### The biaxial strain in the (0001) plane at which Ga4CdSb4Se (R3m) attains a given volume per atom

The task is to find the biaxial strain in the (0001) plane that brings the volume per atom of Ga4CdSb4Se (R3m) to 28.5 Å³, within 0.1 Å³, with PET-MAD-S 1.6 calculations in UPET. Calculations are available only at -1.6, -0.8, 0, +0.8 and +1.6 %.

A first calculation at 0 % gives 28.9 Å³.

It is known that stretching a crystal usually gives it more volume. As the current value is too high, the next run uses -0.8 % and gives 28.6 Å³. With this value inside the tolerance, no further runs are needed.